## Selection of a crystal with a given volume per atom from crystals of two elements

Using the unnamed code and PBEsol+SOC, the volume per atom is calculated for candidates from a set of 15 crystals of two elements, one at a time, until a value within 0.600 Å³ of 18.264 Å³ is found.

The following table gives the mean atomic mass of every candidate, which is available in advance.

```
candidate,structure,mean atomic mass (u)
ZnS,wurtzite,49
PtS2,CdI2 type,86
LiPb,CsCl type,107
GaAs,zinc blende,72
InTe,rock salt,121
CuI,zinc blende,95
K2Ir,antifluorite,90
NaI,rock salt,75
LiBr,rock salt,43
MgTe,wurtzite,76
ScZn,CsCl type,55
MoS2,R3m,53
GaSb,zinc blende,96
CdSe,wurtzite,96
ZrN,rock salt,53
```

The choice is guided by earlier results for crystals of two elements: in these, the volume per atom is mostly larger where the mean atomic mass is higher.

Run 1, GaAs: 22.642 Å³. The value is too high. ScZn, with its lower mean atomic mass of 55 u, is calculated next and yields 17.996 Å³. The search is complete: the crystal sought has been identified after two runs.